# Memo: surface energy requirement and candidate selection among films that contain indium

To find which of 10 films that contain indium reaches a surface energy of 0.62 J/m² (within 0.06 J/m²), candidates were run one by one with r2SCAN in VASP 6.6.1. Below are the candidates with their mean nearest-neighbour distance, obtained in earlier calculations.

| candidate | crystal structure | film | mean nearest-neighbour distance (Å) |
|---|---|---|---|
| GaIn2P3(010) | Imm2 | 18.2 Å | 2.4299 |
| Al3In2P5(11-20) | R3m | 6.0 Å | 2.3896 |
| InAlN2(100) | Pna2_1 | 8.6 Å | 1.8911 |
| KInS2(11-20) | R-3m | 7.8 Å | 2.6787 |
| GaIn4As5(100) | I-4 | 19.0 Å | 2.5811 |
| RbInTe2(101) | I4/mcm | 8.5 Å | 2.9809 |
| InAs(110) | zinc blende | 4.3 Å | 2.5889 |
| In3As2P(100) | Imm2 | 6.4 Å | 2.5756 |
| Al2InN3(110) | Cmc2_1 | 9.8 Å | 1.8935 |
| GaInTeS2(010) | Imm2 | 7.5 Å | 2.4311 |

Earlier results for films that contain indium show that those with a larger mean nearest-neighbour distance mostly have a lower surface energy. This guides the choice of candidates. GaIn2P3(010) was calculated first and gives 0.76 J/m². Next, In3As2P(100), picked for its larger mean nearest-neighbour distance of 2.5756 Å because the last value was too high. It returns 0.66 J/m². Since this crystal fits, the search stops after two runs.